# Screening of crystals that contain phosphorus for a chosen minimum direct gap

Using SIESTA with vdW-DF-C09, minimum direct gap is calculated candidate by candidate to find which of 13 crystals that contain phosphorus reaches 1.40 eV within 0.05 eV. The mean atomic mass of each candidate is already known and listed below.

| candidate | mean atomic mass (u) |
|---|---|
| K2Mg2SbP (P4mm) | 47 |
| AlPSe4 (I-4) | 62 |
| InP (zinc blende) | 73 |
| In6AsP5 (P3m1) | 77 |
| ScNbP2I2 (Pm) | 76 |
| Ga2InP3 (R3) | 58 |
| TaNb2PO10 (Pm) | 40 |
| Al5As2P3 (R3m) | 38 |
| AlBP2 (P-6m2) | 25 |
| Al2SbP (P3m1) | 52 |
| Rb2Mg2SbP (P4mm) | 62 |
| Ga2In2AsP3 (R3m) | 67 |
| Ga6AsP5 (P3m1) | 54 |

Within crystals that contain phosphorus, previous results link a higher mean atomic mass mostly to a smaller minimum direct gap. The next candidate is chosen with this in mind. For InP, the first candidate, the calculated minimum direct gap is 0.51 eV. Since the value is too low, K2Mg2SbP is tried next, having a lower mean atomic mass of 47 u. It yields 1.21 eV. From a straight line through the two latest points, the target lies near a mean atomic mass of 40 u. We calculate TaNb2PO10, at 40 u, and obtain 1.37 eV. This identifies the crystal sought, which concludes the search.